For PtIrSi2 (Pmn2_1), the strain along [010] under uniaxial stress is to be found at which the volume per atom comes to 14.409 Å³ ± 0.008 Å³. Each setting is calculated with PBEsol in VASP. Calculations are available only at the following settings: -2.25, -1.5, -0.75 and 0 %.

The first run, at 0 %, gives 14.465 Å³.

The value so far is too high. Since stretching a crystal usually gives it more volume, the next run moves to -1.5 %, which gives 14.364 Å³.

From the last two results a linear estimate of -0.83 % follows. The nearest available setting to this is -0.75 %, which gives 14.414 Å³.

With this the target of 14.409 Å³ is met within the tolerance, and the search is complete.